**Biaxial strain in the (001) plane and the volume per atom of La2AlRuO6 (I4/m)**

The aim of this series of runs is to find the biaxial strain in the (001) plane at which the volume per atom of La2AlRuO6 (I4/m) reaches 11.50 Å³, within 0.02 Å³. Each run is a PBEsol calculation in VASP 6.6.1. The settings available for runs are -0.75, 0, +0.75 and +1.5 %, and each run uses exactly one of them.

At 0 %, the starting point, the calculation yields 11.44 Å³.

The value so far was too low, and since stretching a crystal usually gives it more volume, the search moved to +1.5 %, which gave 11.65 Å³.

Drawing a straight line through the two most recent results puts the target at about +0.43 %. The closest setting that can be used is +0.75 %, which gives 11.54 Å³.

No setting met the tolerance. 0 % and +0.75 % are neighbouring settings whose results lie on either side of the target of 11.50 Å³, but neither comes close enough. The closer of the two is +0.75 %, with 11.54 Å³, and a straight line between the two results reaches the target at about +0.45 %.

The table below lists every run described above in the order in which it was carried out.

| strain (%) | volume per atom (Å³) |
|---|---|
| 0 | 11.44 |
| 1.5 | 11.65 |
| 0.75 | 11.54 |